### Finding the biaxial strain in the (0001) plane that gives Hf3Ge3N8 (P-6) the right in-plane stress

Calculations with PET-OMat-S in UPET are used to track down the biaxial strain in the (0001) plane at which the in-plane stress of Hf3Ge3N8 (P-6) comes to -4.6 GPa, allowing a margin of 0.5 GPa. Runs are available at -2, -1, +1 and +2 % and at no other settings.

At +2 %, the opening run comes out at 5.3 GPa. It is known that more stretching needs more tensile stress. Since the value found so far is too high, the search shifts accordingly to +1 %, where the result is 2.6 GPa. A linear estimate from the last two runs points to roughly -1.7 %, so the next run uses the nearest available setting, -2 %, and yields -4.8 GPa. The result sits close enough to the target to count as a hit, and the search finishes after three runs.